The task was to determine at which biaxial strain in the (110) plane ZnCdTe2 (P-4m2) has an in-plane stress of 0.9 GPa to within 0.2 GPa. I answered it with bond-order runs in LAMMPS 22 Jul 2025. My runs are restricted to a fixed set of settings, namely -2.4, -1.2, +1.2 and +2.4 %.

At -2.4 %, the first result was -1.8 GPa. The value so far is too low. Since more stretching needs more tensile stress, I moved to +1.2 %, which gave 0.8 GPa. The result lies within the tolerance of the target, so no further runs are needed.